The aim is a density of states near the Fermi level of 0.14 states/eV per atom for Si2GeC (P-4m2), within 0.01 states/eV per atom, and the setting to vary is the biaxial strain in the (001) plane. Each run is an LDA calculation in SIESTA. My calculations are limited to the following settings: -2, -1, 0, +1 and +2 %.

My first calculation is at −1 %. It gives 0.22 states/eV per atom. Too high, then. I do not yet know which way to move, so I try 0 %, which gives 0.20 states/eV per atom.

Drawing a straight line through the last two results, I expect the target near +3.0 %. I take the closest available setting, +2 %, and get 0.14 states/eV per atom. That meets the target 0.14 states/eV per atom within the tolerance, and I stop.